BaHf2PbO6 (P4/mmm): setting the band gap through the choice of biaxial strain in the (001) plane

I searched for the biaxial strain in the (001) plane that gives BaHf2PbO6 (P4/mmm) a band gap of 4.558 eV, accepting a deviation of 0.020 eV. All runs used HSE06@PBE with GPAW 26.7.0. Before these calculations, the structures were relaxed with a different method, PBEsol. No settings other than -4.5, -3, -1.5 and 0 % can be used for the runs.

At -3 %, the calculation gives 4.724 eV.

Because the result is too high and the trend is not yet known, I ran a second calculation at -4.5 %. The result was 4.569 eV. This agrees with 4.558 eV within the tolerance, so no further runs are needed.